This brief looks for the share of Te replaced by S at which SnPb4Te5 (C2/m) has a volume per atom of 33.59 Å³, to within 0.40 Å³. The calculations use PBEsol and are run with SIESTA 5.4.2. For reference, the available settings are 0, 20, 60, 80 and 100 %, and no others.

A first run is made at 100 %. The result is 25.76 Å³. Since the first run already used the outermost setting and fell short, only one side of the range is left to try. With 80 %, the value comes out at 27.18 Å³. The value moved toward the target but did not reach it. Going further, to 60 %, gives 28.62 Å³. The last step went the right way but not far enough, so the next run is at 20 %, further on. It gives 31.72 Å³. The target is still ahead in the same direction. A run at 0 % gives 33.40 Å³. With this, the target of 33.59 Å³ is reached within the tolerance, and no further runs are needed.